At what biaxial strain in the (0001) plane does the in-plane stress of Ga5InSbAs5 (P3m1) equal 1.7 GPa to within 0.4 GPa? This is determined by LDA calculations in VASP 6.6.1. The set of permitted settings is restricted to -2.4, -1.2, +1.2 and +2.4 %.

A first calculation at -1.2 % returns -1.9 GPa. The current result is too low, and more stretching needs more tensile stress. The search therefore moves to +1.2 %. Result: 1.7 GPa. The deviation from 1.7 GPa is within the tolerance. The search is complete after two runs.